This memo tracks a search: for ScHfCu2 (P4/mmm), what share of Cu replaced by Ag brings the lattice parameter c to 6.71 Å within 0.03 Å? Each run uses rev-vdW-DF2 in CP2K. The settings available for runs are 0, 25, 75 and 100 %, and only those.

Starting point: 75 %, which gives 6.99 Å. That is too high, and one run does not show which way to move, so the second run goes at 100 %. It gives 7.09 Å. A straight line through the last two runs reaches the target at about 5 %. The nearest available setting is 0 %, which gives 6.52 Å. From the last two runs, a linear estimate lands at about 33 %. The closest setting we can use is 25 %. Result: 6.70 Å. Close enough to the target of 6.71 Å, so we are done after four runs.